ThCu2Sn2 (P4/nmm): determination of the biaxial strain in the (001) plane required for a specified density

We require the biaxial strain in the (001) plane that brings the density of ThCu2Sn2 (P4/nmm) to 9.667 g/cm³ (tolerance 0.020 g/cm³). Runs were made with the unnamed code at the r2SCAN level. Calculations can only be run at the following settings: -2, -1, 0, +1 and +2 %.

The first run, at 0 %, gives 9.532 g/cm³.

It is known that stretching a crystal usually lowers its density. As the present value is too low, the next run uses -2 %, which returns 9.709 g/cm³.

With the target bracketed by -2 % and 0 %, the next run was made at -1 %: 9.614 g/cm³.

The bracketing settings -2 % and -1 % are neighbours, and neither brings the result within tolerance of the target, which is 9.667 g/cm³. Of the two, -2 % is closer, at 9.709 g/cm³. A linear fit between them meets the target at approximately -1.6 %.